# Tuning the volume per atom of BN (P-6m2) by biaxial strain in the (0001) plane

We look for the biaxial strain in the (0001) plane that brings the volume per atom of BN (P-6m2) to 8.83 Å³, to within 0.02 Å³, calculating with rev-vdW-DF2 in VASP. Calculations were possible only at -2.4, -1.6, -0.8 and 0 %.

We start at -2.4 %, which gives 8.41 Å³.
The value so far is too low. Since stretching a crystal usually gives it more volume, the next setting should lie on the side that corrects this, so we try -1.6 %, which gives 8.55 Å³.
From the last two runs, a linear estimate gives about 0.00 %. We take the nearest available setting, 0 %, and obtain 8.84 Å³.
That is close enough to the target of 8.83 Å³, and the search stops after three runs.